### Crystals that contain tellurium: screening by minimum direct gap

10 crystals that contain tellurium. Looking for a minimum direct gap of 2.5 eV (within 0.1 eV). One calculation per candidate, rSCAN in VASP 6.6.1. Structures were relaxed beforehand with a different method, r2SCAN. Mean atomic mass for all candidates, known beforehand:

| candidate | structure | mean atomic mass (u) |
|---|---|---|
| Mg3Zn5Te8 | Pmm2 | 88.8 |
| YTeCl | P6_3mc | 84.0 |
| ZnCdTe2 | Pmn2_1 | 108.2 |
| GeSn4PbTe6 | C2/m | 126.7 |
| Sc2Ge2Te4Se | Cm | 91.6 |
| SrPdTe | I4_1md | 107.2 |
| Mg3Zn2Cd3Te8 | Pm | 97.6 |
| AlInAg2Te4 | I-4 | 108.5 |
| Sc2GeTe4 | I-4m2 | 96.1 |
| Mg5Te3Se2 | C2/m | 66.2 |

Earlier results on crystals that contain tellurium: as the mean atomic mass rises, the minimum direct gap mostly falls. A higher mean atomic mass usually means a smaller minimum direct gap. This guides which candidate to try.

First calculation, Mg3Zn5Te8: 2.0 eV.

Under target, so lower mean atomic mass next. Candidate YTeCl, mean atomic mass 84.0 u. Result: 2.5 eV.

This crystal is the one we wanted. Search done after two runs.